Which of the crystals of space group Pmm2 has the formation energy we want

Calculations with PBEsol in GPAW 26.7.0, made one candidate at a time, are used to find which of 9 crystals of space group Pmm2 reaches a formation energy of -0.5072 eV/atom, within 0.0800 eV/atom.

Here are the candidates alongside their mean nearest-neighbour distance, as found in earlier calculations.

```
candidate      mean nearest-neighbour distance (Å)
CoNiSi2                                      2.343
Al2In2As3P                                   2.469
Sr2TiSnO6                                    2.097
CuIrW2                                       2.688
Cd4TeSeS2                                    2.582
GeSn2Pb                                      2.736
GeSn2Pb5                                     2.819
Zn2CdHgTe2Se2                                2.564
SiSn3O8                                      1.923
```

For crystals of space group Pmm2, past results indicate that the mean nearest-neighbour distance and the formation energy tend to rise together. A larger mean nearest-neighbour distance therefore points to a higher formation energy, which informs the next choice.

The search opens with Zn2CdHgTe2Se2, and the result is -0.4056 eV/atom. The last result is too high. Going to a smaller mean nearest-neighbour distance means Al2In2As3P, with 2.469 Å, and its result is -0.3239 eV/atom. Contrary to the rule of thumb, Al2In2As3P takes us further from the target, a reminder that the mean nearest-neighbour distance is not the whole story. We carry on. To bring the value down, the next choice has a smaller mean nearest-neighbour distance: Sr2TiSnO6, at 2.097 Å, giving -2.7554 eV/atom. A straight line through the last two points suggests a mean nearest-neighbour distance near 2.441 Å. Of those left, CoNiSi2 (2.343 Å) comes closest, and yields -0.5443 eV/atom. With that result, the search has found its crystal, after four runs.